Which of 15 crystals of space group C2/m has a formation energy of -0.8432 eV/atom, within 0.0800 eV/atom? Candidates are calculated one at a time with PBEsol in VASP 6.6.1.

For each candidate, the mean nearest-neighbour distance is already known from earlier calculations and is shown in the table.

```
candidate    mean nearest-neighbour distance (Å)
Mg4HfSnO8                                 2.0205
ZnBeO2                                    1.6618
Li7InO4                                   1.8588
Na2IrO3                                   2.1184
Sb2AsS2                                   2.4863
V3RuO8                                    1.8992
Sn2Pb3Se5                                 2.9994
CdHg4Te3Se2                               2.8798
MnCo3Ni2Pt2                               2.5433
TaSb2                                     2.8404
Ti4CN3                                    2.1055
Al5CoNi2Rh2                               2.4756
ZrPdTe4                                   2.7624
GaInSbP                                   2.7694
NbP2                                      2.4475
```

Earlier results for crystals of space group C2/m show that those with a larger mean nearest-neighbour distance mostly have a higher formation energy. This was used to guide the choice.

Na2IrO3 is calculated first. Its formation energy is -1.2538 eV/atom. The value is below the target, and NbP2, with a larger mean nearest-neighbour distance of 2.4475 Å, is tried next. It gives -0.7961 eV/atom. The result matches the target of -0.8432 eV/atom, so this is the crystal sought. The search took two runs.